Among 9 crystals that contain germanium, which has an elastic constant C11 of 356 GPa? We accept a deviation of 10 GPa. The elastic constant C11 comes from SevenNet-l3i5 calculations in SevenNet 0.13.0, one candidate at a time. Each candidate's formation energy, taken from earlier calculations:

```
candidate          structure  formation energy (eV/atom)
Hf2V2SiGe               P4mm                       -0.69
Ge3As4                  P31c                        0.08
Ge4SeS7                  R3m                       -0.17
ZrGe3Sn4                P3m1                        0.15
La3ScGe3               P-6m2                       -0.77
Hf2SiGe3N8              R-3m                       -0.53
TiGeO3      cubic perovskite                       -1.93
Zr3Hf3AlGe               R-3                       -0.33
PdIrGe                 P-62m                       -0.32
```

A guide for crystals that contain germanium: when the formation energy is higher, the elastic constant C11 is mostly lower. Earlier results show this.

The first candidate is Ge3As4. Its elastic constant C11 comes out as 48 GPa. Since the value is too low, the next candidate has a lower formation energy. That is TiGeO3, with -1.93 eV/atom. Its result is 355 GPa. This crystal fits. No further candidate is needed.